Worked example: the biaxial strain in the (001) plane at which BaNaZrBiO6 (F-43m) reaches a given density

At what biaxial strain in the (001) plane does the density of BaNaZrBiO6 (F-43m) reach 6.125 g/cm³, to within 0.007 g/cm³? We answer this with calculations using PET-OMat-S in UPET. Runs are available at -0.5, 0, +0.5 and +1 % only, so the answer must be sought among these settings.

The first run, at 0 %, gives 6.174 g/cm³.

Our value is too high at this stage. Since stretching a crystal usually lowers its density, the next setting to try is +0.5 %, and it gives 6.127 g/cm³. This lies within the tolerance, so we are finished after two runs.